Crystals of space group C2/m with a prescribed density

Calculations with PBEsol in the unnamed code, done one candidate at a time, are used to find which of 13 crystals of space group C2/m has a density of 4.5 g/cm³ within 0.2 g/cm³.

Each candidate's mean atomic mass, known beforehand, is given in the following table.

```json
[
  {"candidate": "CrMoSi4", "mean atomic mass (u)": 43.38},
  {"candidate": "V2Mn2O7", "mean atomic mass (u)": 29.43},
  {"candidate": "GaAlN2", "mean atomic mass (u)": 31.18},
  {"candidate": "Mn2NiIr", "mean atomic mass (u)": 90.20},
  {"candidate": "TiMo6", "mean atomic mass (u)": 89.08},
  {"candidate": "CuH4Cl2O2", "mean atomic mass (u)": 18.94},
  {"candidate": "Na2BiSbTe4", "mean atomic mass (u)": 110.89},
  {"candidate": "TiVSi4", "mean atomic mass (u)": 35.19},
  {"candidate": "RbAuI3", "mean atomic mass (u)": 132.63},
  {"candidate": "Sn3Se2S", "mean atomic mass (u)": 91.02},
  {"candidate": "GaInAu2O4", "mean atomic mass (u)": 80.31},
  {"candidate": "Sc4InN5", "mean atomic mass (u)": 36.47},
  {"candidate": "Zr6Al5Ga", "mean atomic mass (u)": 62.66}
]
```

Within crystals of space group C2/m, earlier results link a higher mean atomic mass to a higher density in most cases, which guides the choice of candidates.

A first calculation, for V2Mn2O7, yields 4.1 g/cm³. The value is below the target. A candidate with a higher mean atomic mass, TiVSi4 at 35.19 u, gives 4.4 g/cm³. That value meets the target of 4.5 g/cm³, so this crystal is the one looked for.